### Crystals that contain tin: search for a given density

Goal: find among 8 crystals that contain tin a crystal whose density is 4.818 g/cm³, within 0.200 g/cm³. Each candidate was calculated separately with MACE-MPA-0+D3(BJ) in MACE.

We used the known mean atomic mass of the candidates, listed here.

| candidate | mean atomic mass (u) |
|---|---|
| Sn2SeS3 (P3m1) | 69 |
| Zn2Sn2As3P (C2) | 78 |
| ZrSnS4 (P3m1) | 56 |
| TiSnS4 (P-3m1) | 49 |
| Ge2SnS5O (P1) | 49 |
| TiSnPb2O6 (Fm-3m) | 68 |
| Sn4SeS7 (Cm) | 65 |
| ZrHfSn2Pb4O12 (Amm2) | 76 |

We used a trend from earlier results for crystals that contain tin: those with a higher mean atomic mass mostly have a higher density.

1. We started with ZrHfSn2Pb4O12, which gave 8.889 g/cm³.
2. The value was above the target. We moved to a lower mean atomic mass and took ZrSnS4 (56 u), which gave 4.232 g/cm³.
3. The result fell short of the target, so we went to Sn4SeS7, whose mean atomic mass of 65 u is higher. It gave 4.761 g/cm³.

The result was within the tolerance, and the search ended with this crystal.